On the biaxial strain in the (001) plane needed for a given minimum direct gap in SrCaF4 (P4/mmm)

At which biaxial strain in the (001) plane does the minimum direct gap of SrCaF4 (P4/mmm) reach 13.276 eV, within 0.007 eV? Calculations with DD-RSH-CAM in VASP 6.6.1 answer this. The crystal structures had been relaxed with HSE06 before these calculations. Runs could be performed at -3, -2, -1 and 0 % and at no other settings.

The first run, at -1 %, gives 13.202 eV.
This is too low, and one run does not show which way to go, so a second run is made at -2 %. It gives 13.274 eV.
That result is within the tolerance, and no further runs were needed.